## Search over share of Ge replaced by Si for a target density in ZrCo6Ge6 (P6/mmm)

At which share of Ge replaced by Si does the density of ZrCo6Ge6 (P6/mmm) come to 6.87 g/cm³, within 0.10 g/cm³? Calculations with LDA in GPAW give the answer. Calculations are available only at the following settings: 0, 33.3, 66.7, 83.3 and 100 %.

The first run, at 33.3 %, gives 8.33 g/cm³. Too high. Since one point says nothing about the direction, we make a second run at 66.7 %, which gives 7.59 g/cm³. A straight line through the last two runs reaches the target at about 99 %. The nearest setting available is 100 %, which gives 6.81 g/cm³. With this result the target of 6.87 g/cm³ is met, and the search ends.